The task: among 11 crystals of space group P4_12_12, find a crystal with a volume per atom of 15.08 Å³, within 0.40 Å³. UPET with PET-OMat-S calculates one candidate after another.

The known mean atomic mass of all candidates appears in the following table.

```
candidate,mean atomic mass (u)
CdP4,47.3
LiAlO2,16.5
TeO2,53.2
ZnP4,37.9
ZnP2,42.4
GeO2,34.9
CO2,14.7
SnF2,52.2
NaFeO2,27.7
HgP4,64.9
SeO2,37.0
```

Earlier results for crystals of space group P4_12_12 show that those with a higher mean atomic mass mostly have a larger volume per atom, and this guides the choice of the next candidate.

The search starts with HgP4, whose volume per atom comes out as 21.58 Å³. A lower mean atomic mass should bring the value down, so we try ZnP2 (42.4 u) and find 20.21 Å³. Too high, so we pick a crystal with a lower mean atomic mass, namely NaFeO2 at 27.7 u. It yields 14.62 Å³. Joining the last two results by a straight line, we expect the target at a mean atomic mass of about 28.9 u. GeO2, at 34.9 u, lies nearest and gives 15.74 Å³. The results collected so far and the rule behind the search point to a mean atomic mass between 27.7 u and 34.9 u. The untried candidates do not reach into this window, so the search closes without a find. Of the crystals computed, NaFeO2 comes closest, with 14.62 Å³.